The goal is a band gap of 3.8 eV, within 0.1 eV, found among 12 crystals that contain magnesium. The band gap of each candidate is calculated in turn with PBEsol in VASP 6.6.1. From earlier calculations, we already know the mean nearest-neighbour distance of every candidate. The table lists them.

| candidate | mean nearest-neighbour distance (Å) |
|---|---|
| MgSn2As2 (R-3m) | 2.771 |
| MgZn3Te4 (Pm) | 2.646 |
| MgGe2SeS2 (I4/mmm) | 2.676 |
| MgZnCdO3 (P2_1/m) | 2.139 |
| MgBeCd2S4 (P3m1) | 2.346 |
| MgZn (Pmma) | 2.801 |
| MgCd2SeS2 (I-4m2) | 2.509 |
| Mg7ZnO8 (P2/m) | 2.101 |
| MgVAs (Fmm2) | 2.550 |
| Mg3Zn2Se2S3 (R3m) | 2.396 |
| Li2MgIn (Heusler) | 2.870 |
| Mg3Te2S (C2/m) | 2.763 |

Among crystals that contain magnesium, a larger mean nearest-neighbour distance has mostly gone with a smaller band gap in earlier results. That guides the choice here.

The first candidate is MgZn3Te4. Its band gap comes out at 1.3 eV. The last result sits below the target. Next comes Mg7ZnO8, with its smaller mean nearest-neighbour distance of 2.101 Å, and it gives 3.7 eV. Found it after two runs. The search ends.